The question in this section is which of 11 crystals that contain lead has an effective electron mass of 0.7 mₑ, to within 0.1 mₑ. The effective electron mass was calculated one candidate at a time with r2SCAN in GPAW 26.7.0. Before these calculations, the structures were relaxed using a different method, PBEsol.

The band gap of each candidate is already known from earlier calculations and is listed in the table below.

| candidate | structure | band gap (eV) |
|---|---|---|
| HfTiPb2O6 | R3m | 2.914 |
| Pb4TeSeS2 | P3m1 | 1.114 |
| TiSnPb2O6 | R3m | 2.971 |
| ZrSnPb2O6 | P4mm | 2.797 |
| ZnPbO2 | P4/nmm | 0.691 |
| Cd3PbSeS3 | P3m1 | 1.500 |
| ZrTiPb2O6 | R3m | 2.951 |
| PbF2 | P4_12_12 | 4.628 |
| BaZrSnPbO6 | Pmm2 | 3.695 |
| CdPbTe2 | P3m1 | 0.953 |
| Li8PbO6 | R-3 | 3.075 |

In earlier results for crystals that contain lead, the band gap and the effective electron mass mostly rise together, with a larger band gap going with a larger effective electron mass, and this guided the choice.

First, CdPbTe2 was calculated, and the result is 0.3 mₑ.

As this is too low, a crystal with a larger band gap was needed, and ZrSnPb2O6, at 2.797 eV, gives 0.3 mₑ.

The value is below the target, so the next candidate has a larger band gap. This is PbF2 (4.628 eV), which gives 0.7 mₑ.

PbF2 comes out at 0.7 mₑ, which meets the target of 0.7 mₑ, so three runs were enough.